# Target electron mean free path at 300 K: a search among crystals of space group I4/mmm

Which of 12 crystals of space group I4/mmm has an electron mean free path at 300 K of 42.1 nm, within 2.0 nm? The electron mean free path at 300 K is calculated for one candidate at a time, with PBEsol in the unnamed code. The Fermi velocity of each candidate is known from earlier calculations. The table below lists them.

```
candidate	mean Fermi velocity (×10⁵ m/s)
Ti2Cu	3.233
Ta2AgRu	4.971
PdPt3	3.271
NiCu3	5.409
AgPt2	3.341
Cu2Ir	3.774
CuPd2	3.109
Au3Pt	8.746
Cu3Pd	7.784
AgAu3	12.222
Ta2Ru	3.912
Ag3Pt	8.963
```

The search relies on earlier results for crystals of space group I4/mmm. In these, the electron mean free path at 300 K is mostly longer where the Fermi velocity is higher.

PdPt3 is calculated first. It gives 5.4 nm. The result is below the target. Ag3Pt has a higher Fermi velocity (8.963 ×10⁵ m/s) and is tried next. It gives 46.8 nm. Drawing a straight line through the last two results gives a Fermi velocity of about 8.317 ×10⁵ m/s. Au3Pt, at 8.746 ×10⁵ m/s, is the nearest candidate left. Its result is 45.2 nm. Too high. So the next pick has a lower Fermi velocity. Cu3Pd, with 7.784 ×10⁵ m/s, gives 41.4 nm. This is the crystal the search was for. The search ends.